**Search over biaxial strain in the (001) plane for a target density in CuO (P4_2/mmc)**

At which biaxial strain in the (001) plane does the density of CuO (P4_2/mmc) come to 5.722 g/cm³, within 0.020 g/cm³? Calculations with PBE in GPAW are used to answer this. The available settings were limited to -1.5, 0, +1.5 and +3 %.

The first run, at −1.5 %, gives 5.940 g/cm³.

With the value too high, the choice of the next setting follows from the fact that stretching a crystal usually lowers its density. It is 0 %, with a result of 5.830 g/cm³.

Drawing a straight line through the last two results puts the target at about +1.5 %. Of the available settings, +1.5 % is nearest, and it gives 5.721 g/cm³.

Here the target of 5.722 g/cm³ is met within the tolerance, after three runs in total.

Below, the runs are collected in the order in which they were performed.

```
strain (%)  density (g/cm³)
−1.5                  5.940
0                     5.830
1.5                   5.721
```